**The effective hole mass of crystals that contain gallium: a search for a target value**

Our question: which of 11 crystals that contain gallium has an effective hole mass of 0.17 mₑ, within 0.02 mₑ? We calculate the effective hole mass for one candidate at a time, with r2SCAN in VASP. Earlier calculations give the minimum direct gap of each candidate. They are listed below.

```
candidate     structure  minimum direct gap (eV)
GaIn2P3            Imm2                     1.27
Al2GaInSb2P2         Cm                     0.34
ScGa2BN4           P3m1                     2.93
Al3Ga2In3P8          Cm                     1.78
Ga2AsP            P-4m2                     1.55
AlGaInN3           I4mm                     1.98
Al2Ga2InP5          R3m                     1.62
Y2ScGaN4           R-3m                     1.82
YSc4GaN6           P2/m                     0.72
GaCuS2            I-42d                     1.26
Ga6As5P            P3m1                     1.03
```

In earlier results for crystals that contain gallium, minimum direct gap and effective hole mass mostly rise together. So we pick candidates by their minimum direct gap.

Candidate one is Al3Ga2In3P8, with a result of 0.29 mₑ. Since the value exceeds the target, the next candidate should have a smaller minimum direct gap. This is GaIn2P3, at 1.27 eV, which yields 0.20 mₑ. From a straight line through the last two results, we expect the target near a minimum direct gap of 1.10 eV. Among those left, Ga6As5P is nearest, with 1.03 eV. There we get 0.16 mₑ. That is our crystal. In total we made three runs.